The task is to determine the pressure that brings the lattice parameter a of HfSi5SnC5 (P3m1) to 3.0816 Å within 0.0040 Å. All runs use PET-OMat-S in UPET. The accessible settings are limited to 0, 5, 10 and 15 GPa.

At 0 GPa, the first result is 3.1720 Å. The current value is too high. Since pressure usually shortens the lattice parameters, the next run uses 10 GPa. It gives 3.1106 Å. A straight line through the last two runs reaches the target at about 14.7 GPa. The nearest available setting is 15 GPa, which gives 3.0840 Å. The result meets the target of 3.0816 Å within tolerance. The search ends after three runs.